Using VASP 6.6.1 with PBEsol, a series of runs is made to locate the biaxial strain in the (0001) plane at which the Drude plasma energy of Y2C (R-3m) matches 2.937 eV to within 0.020 eV. The set of permitted settings is limited to -3, -2, -1 and 0 %, and any run must use one of these.

A first calculation at 0 % returns 2.575 eV. Next is −2 %, which gives 2.827 eV. It was chosen because the first run, at an extreme of the range, gave a value below the target, so only one side of the range was left to search. Fitting a straight line to the last two results puts the target at roughly −2.9 %. The closest setting that can be used is −3 %, and it gives 2.949 eV. With this the target of 2.937 eV is met to within tolerance, and no further runs are needed.